The question is at which strain along [100] under uniaxial stress the band gap of OsSbS (P2_1/c) comes to 1.04 eV, within 0.02 eV. It was answered by calculations with revTPSS using VASP 6.6.1. The geometries were taken from an earlier relaxation with PBEsol. Results can be obtained at 0, +1.5, +3 and +4.5 %, and at no other settings.

The first run, at 0 %, gave 1.18 eV.
With the first run placed at the end of the range and its value found to be too high, the settings on one side were excluded. The calculation at +1.5 % followed and gave 1.15 eV.
The change was in the correct direction but insufficient. A run at +4.5 %, further along, gave 1.01 eV.
Since the target falls between the values obtained at +1.5 % and +4.5 %, the next run was placed at +3 %, giving 1.09 eV.
The search ended without a suitable setting. The target of 1.04 eV lies between the results for the neighbouring settings +3 % and +4.5 %, but neither is within the tolerance. The closer of the two is +4.5 %, with 1.01 eV, and a straight line between the two results reaches the target at about +3.9 %.